Finding a chosen transverse speed of sound among crystals that contain silicon

Goal: among 16 crystals that contain silicon, find one with a transverse speed of sound of 4.50 km/s (tolerance 0.10 km/s). Each candidate is calculated separately in UPET at the PET-MAD-S 1.6 level. Listed below is the mean atomic mass of every candidate, known in advance.

```
candidate       structure  mean atomic mass (u)
Si7C3                 R3m                  23.3
W2SiGe              P-6m2                 117.1
ZrTi3Si4               Pm                  43.4
VWSi3Ge                Cm                  65.3
SiSn          zinc blende                  73.4
Si8Ge6Sn3Pb3           Pm                  81.9
Pd2SiSn            Pmn2_1                  89.9
WMoSi4               Cmme                  65.4
Mg8Si3Ge            Pm-3m                  29.3
Si2Ge3Sn3              Cm                  78.8
TiSi4C5             I-4m2                  22.0
HfTa2Si6             C222                  78.8
WMoSi2Ge2            P4mm                  80.2
MgSiO3                R-3                  20.1
NiSi                P2_13                  43.4
WSiGe                Cmcm                  94.9
```

Guide for the choice: in earlier results for crystals that contain silicon, a higher mean atomic mass mostly comes with a lower transverse speed of sound.

First candidate: Mg8Si3Ge, with a transverse speed of sound of 4.61 km/s. The result is above target. Next comes ZrTi3Si4, whose mean atomic mass is higher at 43.4 u, and it gives 4.49 km/s. That matches. Search done after two runs.